I had 11 crystals of two elements and wanted one with a density of 5.3 g/cm³, give or take 0.2 g/cm³. Using PBEsol+rVV10 in VASP, I calculated the density for one candidate after another. The table gives the mean atomic mass of each candidate, which I knew beforehand:

| candidate | structure | mean atomic mass (u) |
|---|---|---|
| GaP | wurtzite | 50 |
| BeTe | zinc blende | 68 |
| Mg3Sb2 | P-3m1 | 63 |
| GeI2 | CdI2 type | 109 |
| Sc2C | antifluorite | 34 |
| ZnS | wurtzite | 49 |
| PbSe | rock salt | 143 |
| CaO | I4_1md | 28 |
| ZnS | P6_3mc | 49 |
| YSb | rock salt | 105 |
| MnSn2 | I4/mcm | 97 |

Among crystals of two elements, earlier results suggest that a higher mean atomic mass mostly goes with a higher density. That gave me a way to choose.

1. I started with CaO, which gives 3.5 g/cm³.
2. The value is too low, so the next candidate has a higher mean atomic mass: Mg3Sb2, at 63 u, giving 4.1 g/cm³.
3. A straight line through the last two results puts the target at a mean atomic mass of about 133 u. Of the remaining candidates, PbSe comes nearest (143 u), and it gives 8.4 g/cm³.
4. The linear estimate from the last two results is a mean atomic mass of about 85 u. MnSn2, with 97 u, is nearest among those left and gives 8.7 g/cm³.
5. The result for MnSn2 moved away from the target, against the rule of thumb, so the mean atomic mass is not all that counts. I carried on with the search. Since the value is too high, I chose BeTe, with a mean atomic mass of 68 u, which is lower. The result is 5.2 g/cm³.

This crystal fits the target of 5.3 g/cm³, and I stopped there after five runs.